### Tuning the phonon-limited hole mobility at 300 K normal to the strained plane of C (diamond) through the biaxial strain in the (001) plane

To find the biaxial strain in the (001) plane for which the phonon-limited hole mobility at 300 K normal to the strained plane of C (diamond) equals 4879.91 cm²/(V s) within 200.00 cm²/(V s), we run a series of PBEsol calculations in Quantum ESPRESSO. The mobility also draws on other calculations: HSE06 bands from VASP, and GGA electron–phonon couplings from Quantum ESPRESSO. The choice is restricted to the settings -2.25, -1.5, -0.75 and 0 %, since runs are possible at these values only.

We start at 0 %, which gives 2599.80 cm²/(V s).

Next came -0.75 %, which gave 4820.83 cm²/(V s). It was chosen because the first run, made at the outermost setting, had produced a value that was too low, leaving only the settings on one side.

That is within the tolerance, so the search stops here.